### Which of the crystals that contain titanium reaches a given formation energy

To find a crystal with a formation energy of -2.336 eV/atom, within 0.100 eV/atom, candidates from a set of 13 crystals that contain titanium are calculated one by one. The calculations use PBE in CP2K.

Listed below is the mean nearest-neighbour distance for each candidate, known from calculations carried out earlier.

```
candidate   structure  mean nearest-neighbour distance (Å)
TiWSnTe6           Cm                                 2.80
TiPbN2          P-6m2                                 2.25
TiAl2Ni2W        Imm2                                 2.54
Ti2CN            P3m1                                 2.13
ZrTi2MoSi4         Pm                                 2.51
TiTaSn2O6      P4/mmm                                 2.14
ZrTiN2          P-6m2                                 2.20
ZrHfTiGeO8         P2                                 1.95
Ti4Co7Ge6       Im-3m                                 2.47
HfTiGe2O8         I-4                                 1.85
Ti2HgN2          P4mm                                 2.10
HfTiSe4      I4_1/amd                                 2.42
Ba2ZrTiO6      P4/mmm                                 2.21
```

For crystals that contain titanium, the mean nearest-neighbour distance and the formation energy have mostly risen together in earlier results. Those with a larger mean nearest-neighbour distance tend to have a higher formation energy, and this guides the choice. TiAl2Ni2W is calculated first, with a result of -0.363 eV/atom. To bring the result down, the search picks a crystal with a smaller mean nearest-neighbour distance: Ti2HgN2 (2.10 Å). It gives -0.884 eV/atom. Too high, so the next choice is HfTiGe2O8, whose mean nearest-neighbour distance is smaller (1.85 Å). The result is -2.354 eV/atom. This crystal meets the target of -2.336 eV/atom, which ends the search.